Goal: a volume per atom of 14.65 Å³, within 0.70 Å³. Candidates: 9 crystals that contain silicon. Method: PBE in VASP 6.6.1, one candidate per run.

Each candidate's mean atomic mass is known in advance. It is given below.

```
candidate  structure  mean atomic mass (u)
Si3Bi2Te2     I4/mmm                   108
SiO         P6_3/mmc                    22
SiSn2Se4      I4/mmm                    83
LiSi2B3        P-6m2                    16
ZnSi3N         P-6m2                    33
SiO3          I4/mmm                    19
Ag2SiAs2      P6/mmm                    79
K2SiB2          Immm                    26
Si2As3        P6/mmm                    56
```

Earlier results for crystals that contain silicon show that a higher mean atomic mass mostly goes with a larger volume per atom. We use this to choose.

1. Start with SiSn2Se4. The result is 25.05 Å³.
2. That is too high. So a crystal with a lower mean atomic mass is next: ZnSi3N, with 33 u. It gives 14.87 Å³.

This crystal fits. The search stops here.